Searching crystals that contain iron for a wanted band gap on the k-point mesh

We search 13 crystals that contain iron for a band gap on the k-point mesh of 2.48 eV. The tolerance is 0.10 eV. Candidates are calculated one at a time with PBE+U in VASP. Zero stands for any gap under 0.1 eV. The formation energy of every candidate is known from earlier calculations. Here they are.

| candidate | structure | formation energy (eV/atom) |
|---|---|---|
| CaFe3O4 | R-3c | -1.88 |
| Gd3AlFe2Ge2 | Cmcm | -0.41 |
| Fe3OF5 | C2/m | -2.43 |
| VMnFeO4 | C2/c | -2.08 |
| LiZrFeO4 | Imma | -2.73 |
| Fe2SnF6 | P4_2/mnm | -2.55 |
| ErFe3B4O12 | R32 | -2.59 |
| ZnFe4CuO8 | R3m | -1.58 |
| Sr2FeSb2O8 | C2/m | -2.19 |
| SrYFe4O7 | C2 | -2.22 |
| Ta2FePb3O9 | Cm | -2.40 |
| Na4MgFe3F12 | Im-3m | -2.87 |
| NdFe3Co4O12 | P1 | -1.66 |

Earlier results for crystals that contain iron show a trend. Those with a higher formation energy mostly have a smaller band gap on the k-point mesh. We use this to guide the choice.

Starting with ZnFe4CuO8, we obtain 0.00 eV. Below the target, so we move to a lower formation energy. Na4MgFe3F12 (-2.87 eV/atom) yields 2.38 eV. The target was 2.48 eV. This crystal meets it, so the search stops here.